This workflow searches for the biaxial strain in the (001) plane that brings the volume per atom of ZrTiSi2Ge2 (P2) to 16.222 Å³ (tolerance 0.030 Å³). Each run is an r2SCAN calculation in GPAW 26.7.0. The permitted settings are fixed at -1, -0.5, 0, +0.5 and +1 %, and no other values can be requested.

The search begins with a run at 0 %. The result is 16.174 Å³. At this point the result is too low. It is known that stretching a crystal usually gives it more volume, so the search moves to +1 %, obtaining 16.436 Å³. With the target bracketed by 0 % and +1 %, the search continues at +0.5 %. The result is 16.305 Å³. The search ends without a match. Settings 0 % and +0.5 % are adjacent and bracket 16.222 Å³, yet both results fall outside the tolerance. Of the two, 0 % comes closest with 16.174 Å³, and linear interpolation places the target at roughly +0.18 %.